There are 15 crystals of four elements to choose from, and the goal is a Young's modulus of 125.9 GPa within 9.0 GPa. Candidates are calculated in turn with SevenNet-0+D3(BJ) in SevenNet 0.13.0.

Earlier calculations already provide the formation energy of all candidates:

| candidate | formation energy (eV/atom) |
|---|---|
| LiLa4GaO8 (C2/m) | -3.1219 |
| Y2ScAlO6 (C2/m) | -3.5095 |
| Bi5AsTe3Se3 (P3m1) | -0.2212 |
| BiSb3Te5Se (Cm) | -0.1931 |
| SrLi3AlTe4 (P-43m) | -0.7533 |
| Al4TeSeS2 (R3m) | -0.6361 |
| LuScSi2O7 (C2) | -3.3299 |
| ScTaPb2O6 (Amm2) | -2.4465 |
| Zn5Te2Se2S (R3m) | -0.5700 |
| HfTi2SiO8 (Immm) | -3.0807 |
| BaCaW2S8 (I-4) | -1.1169 |
| Hf2SiSnO8 (Cmm2) | -2.8608 |
| Sc2Sb2Te3Se3 (Cm) | -0.8060 |
| HfSnPb2O6 (C2/m) | -2.1182 |
| Al3Ga5Se6S2 (P3m1) | -0.6518 |

Among crystals of four elements, a higher formation energy has mostly gone with a lower Young's modulus in earlier results, so the next candidate is chosen accordingly. For Al4TeSeS2, the first candidate, the result is 31.1 GPa. The last result lies below the target. Going to a lower formation energy, the choice is ScTaPb2O6 with -2.4465 eV/atom, giving 123.0 GPa. The value is acceptably close to 125.9 GPa, which makes this crystal the answer.